**Tuning the volume per atom of ScAg (CsCl type): a search over strain along [001] under uniaxial stress**

The volume per atom of ScAg (CsCl type) is calculated at several values of strain along [001] under uniaxial stress with PBE in VASP, until it reaches 20.350 Å³ to within 0.004 Å³. The settings open to calculation are limited to 0, +1, +2 and +3 %.

A first run at +2 % yields 20.378 Å³.
At this stage the result is too high. It is known that stretching a crystal usually gives it more volume, so the search moved to +1 %, which gave 20.350 Å³.
That is close enough to the target of 20.350 Å³, and the search stops after two runs.